The search seeks, among 14 crystals of space group I-4m2, one with a band gap of 2.249 eV to within 0.090 eV, calculating each candidate in turn with r2SCAN in GPAW 26.7.0. All structures are those obtained by prior relaxation with PBEsol. The table lists the known mean atomic mass of every candidate.

\begin{tabular}{lr}
\hline
candidate & mean atomic mass (u) \\
\hline
CdTe & 120.00 \\
HgTe & 164.09 \\
Al3P2N & 26.15 \\
Al2InP3 & 43.62 \\
Al2Ga5InN8 & 39.34 \\
Ga2InSb3 & 103.26 \\
HfTiNiSi2 & 68.24 \\
AlGa2N3 & 34.74 \\
Cd3Te2S & 104.08 \\
Al2GaAs3 & 58.08 \\
CaAuPdSi2 & 79.93 \\
Ga2InP3 & 57.86 \\
Ga2InN3 & 49.38 \\
AlGa2P3 & 43.23 \\
\hline
\end{tabular}

The choice is guided by earlier results for crystals of space group I-4m2, in which the band gap is mostly smaller where the mean atomic mass is higher.

1. Calculation begins with AlGa2N3, whose band gap is 3.076 eV.
2. To lower the result, HfTiNiSi2, with a higher mean atomic mass of 68.24 u, is calculated next: 0.000 eV.
3. From the last two results, a linear estimate gives a mean atomic mass of about 43.75 u. The closest candidate left is Al2InP3 (43.62 u), which gives 1.886 eV.
4. The last two results, joined by a straight line, point to a mean atomic mass near 38.88 u. Among those left, Al2Ga5InN8 at 39.34 u is closest, and it gives 2.282 eV.

This meets the target of 2.249 eV within the tolerance, so the crystal is the one looked for.